Searching crystals of three elements for a target band gap

For 13 crystals of three elements, a band gap of 4.0 eV is sought, within 0.2 eV. One candidate at a time is calculated, using r2SCAN+D3(BJ) in the unnamed code.

The mean atomic mass of each candidate is available beforehand. It is shown here.

```
candidate  structure  mean atomic mass (u)
TaMoS4            Cm                    68
HfGeO4        P6_3mc                    53
GeBiTe3        P-31m                   133
FeC5O5          C2/c                    18
BiTeS2            C2                   100
AgC2N3          Cmcm                    29
HgH6C2        P2_1/c                    26
Cu2AuSn3          Cm                   113
TiNb4N5       I4/mmm                    49
PtTeSe          P3m1                   134
TaSeS            R3m                    97
BeSnP2         I-42d                    47
InAu3Sb2      I4/mmm                   158
```

Earlier results for crystals of three elements show that those with a higher mean atomic mass mostly have a smaller band gap. This is used to guide the choice. For TaSeS, taken first, a band gap of 0.0 eV is found. Too low a value is found. Next comes FeC5O5, whose mean atomic mass is lower, at 18 u. The result is 3.9 eV. The crystal sought has therefore been found.